At which share of P replaced by Sb does the density of Ga5AsP4 (Cm) come to 4.60 g/cm³? The tolerance is 0.05 g/cm³. Runs are done with PBEsol in the unnamed plane-wave code. The available settings are 0, 12.5, 50, 87.5 and 100 %. No others can be run.

At 0 %, the first calculation gives 4.42 g/cm³.

Run one was at an extreme setting. The value was below the target. Only one direction is left to search. 12.5 % was tried next. Result: 4.61 g/cm³. The value is within the tolerance. The target was 4.60 g/cm³. Runs made: two runs.